### AlB3N4 (P-6m2): setting the band gap by adjusting the pressure

The aim was a band gap of 5.573 eV for AlB3N4 (P-6m2), within 0.008 eV, by adjusting the pressure. All runs were PBE0 calculations in VASP. Bear in mind that the structures were relaxed with a different method, PBE+D3(BJ), before these runs. I should mention that I'm limited to 0, 2, 4, 6 and 8 GPa, and runs at any other setting aren't possible.

To begin with I did a run at 8 GPa and got 5.444 eV. The opening run took the setting at one limit of the range and fell short. Every remaining candidate therefore lay on one side, and 4 GPa came next, giving 5.569 eV. That falls within the tolerance, so no further runs were needed.